### The Debye temperature of crystals that contain rhodium and the choice of a crystal

Which of 10 crystals that contain rhodium reaches a Debye temperature of 194 K, within 10 K, is settled by calculation. With MACE-MPA-0 in MACE 0.3.16, the candidates are treated one at a time. Previous calculations provide the mean nearest-neighbour distance for all candidates. They are shown in the table that follows.

| candidate | structure | mean nearest-neighbour distance (Å) |
|---|---|---|
| NbCoAgRh | Pmmm | 2.700 |
| TaRhWMo | F-43m | 2.745 |
| CoCu2Ag2Rh3 | P1 | 2.584 |
| Pd3Rh3Bi5Sb | Cm | 2.767 |
| CaRhSO2 | P4/mmm | 2.244 |
| Co11Rh | Pmm2 | 2.469 |
| AlAgRhRu | F-43m | 2.685 |
| FeRh | CsCl type | 2.612 |
| Rh8Mo | I4/mmm | 2.688 |
| LaInRh2Sb | I4mm | 2.764 |

In earlier results for crystals that contain rhodium, the crystals whose mean nearest-neighbour distance is larger mostly have a Debye temperature that is lower. This trend guides the choice.

The first candidate is CoCu2Ag2Rh3, whose Debye temperature comes out as 308 K.

Too high. Following the rule of thumb, we choose Pd3Rh3Bi5Sb, whose mean nearest-neighbour distance of 2.767 Å is larger, and find 197 K.

Since the result is within the tolerance, the search has found its crystal.